The task: find the pressure at which ZrH2 (I4/mmm) has a Fermi velocity of 4.8 ×10⁵ m/s, give or take 0.1 ×10⁵ m/s. Calculations with PBEsol, run in Elk, will answer it. For this question, the allowed settings are 0, 5, 10 and 15 GPa. A run at any other setting is not possible.

As a first run, we take 0 GPa. This gives 4.5 ×10⁵ m/s. Because we started at an extreme setting and the result was too low, there is only one direction left to go. Next comes 10 GPa, which gives 5.0 ×10⁵ m/s. From the last two runs, a linear estimate puts the target at roughly 6.0 GPa. We take 5 GPa, the nearest available setting, and obtain 4.8 ×10⁵ m/s. This result is close enough to the target of 4.8 ×10⁵ m/s, and the search stops here after three runs.